Which of 11 crystals of two elements has an effective electron mass of 0.547 mₑ, within 0.020 mₑ? We calculate the effective electron mass one candidate at a time with PBE in VASP 6.6.1. The table below gives the minimum direct gap of each candidate, taken from earlier calculations.

| candidate | structure | minimum direct gap (eV) |
|---|---|---|
| YbO | rock salt | 3.6 |
| GeO2 | P6_3/mmc | 2.6 |
| ZnO | wurtzite | 0.7 |
| MgTe | wurtzite | 2.4 |
| B6Sb | R-3m | 2.3 |
| BN | wurtzite | 8.2 |
| La2O3 | Ia-3 | 3.7 |
| SnO2 | P6_322 | 2.0 |
| RbI | rock salt | 3.8 |
| CaF2 | fluorite | 7.4 |
| GaP | wurtzite | 1.3 |

Earlier results for crystals of two elements show that those with a larger minimum direct gap mostly have a larger effective electron mass, and this guided the choice of candidates.

Starting with ZnO, the calculated effective electron mass is 0.133 mₑ. This is too low, so a crystal with a larger minimum direct gap comes next: CaF2, whose minimum direct gap is 7.4 eV. It gives 0.551 mₑ. This crystal therefore meets the target of 0.547 mₑ, which completes the search after two runs.